# Finding the pressure that gives AlIn3Cu4O8 (P2/m) a chosen lattice parameter a

Our task is to find the pressure at which AlIn3Cu4O8 (P2/m) has a lattice parameter a of 5.52 Å, within 0.01 Å. Calculations with PET-OMat-S, run in UPET 0.3.1, will answer it. The choice is restricted to 0, 2, 4 and 6 GPa, since these are the only settings at which a run can be made.

The first run, at 2 GPa, gives 5.59 Å. So far the value is too high. Physics gives a clear hint here: pressure usually shortens the lattice parameters. Following that hint, we move to 4 GPa and obtain 5.55 Å. The last two points, joined by a straight line, reach the target at about 5.5 GPa. At 6 GPa, the nearest setting, the result is 5.52 Å. This is within the tolerance, and the search ends here after three runs.